The biaxial strain in the (0001) plane at which YSc2Al2N5 (R3m) has a mean nearest-neighbour distance of 2.172 Å (tolerance 0.002 Å) is determined from a series of PET-MAD-S 1.6+D3(BJ) calculations with UPET. Calculations are available only at -3, -2, -1 and 0 %.

At -2 %, the calculation yields 2.147 Å.

The result is too low. The next setting, 0 %, was taken on the side indicated by the fact that stretching a crystal usually moves its atoms apart. It gave 2.172 Å.

The deviation from the target 2.172 Å is within the tolerance, so the search stops here.